Here is our question. Which of 12 crystals of four elements has an effective electron mass of 1.39 mₑ, within 0.04 mₑ? We calculate the effective electron mass for one candidate at a time, using PBEsol in CP2K 2026.2.

The next table shows one known value per candidate. It is the band gap, taken from earlier calculations.

| candidate | structure | band gap (eV) |
|---|---|---|
| Zn5TeSe2S2 | Imm2 | 1.0 |
| CsMo2BiO8 | P-3m1 | 3.4 |
| Sc3AlIn2N6 | Cm | 0.6 |
| AlGa2BN4 | Cm | 2.7 |
| BaHfAl2O6 | P4/mmm | 2.0 |
| Sr4SnPbO8 | C2/m | 1.7 |
| Sc2TaNbO8 | Cm | 3.3 |
| ZnIn4CdO8 | F-43m | 1.0 |
| ZrSiN2O | Cm | 2.8 |
| Ba2SrTi3O9 | P-3m1 | 1.7 |
| LaZr2CuO6 | P4/mmm | 0.6 |
| Sr3HfTi2O9 | P-3m1 | 2.2 |

We can use earlier results for crystals of four elements. In these, a larger band gap usually comes with a larger effective electron mass. So the band gap helps us choose.

We start with Sr4SnPbO8. The calculation gives 0.47 mₑ.

This result is too low. So we pick a crystal with a larger band gap. We choose CsMo2BiO8, whose band gap is 3.4 eV. It gives 1.41 mₑ.

This is the crystal we were looking for. The search stops here.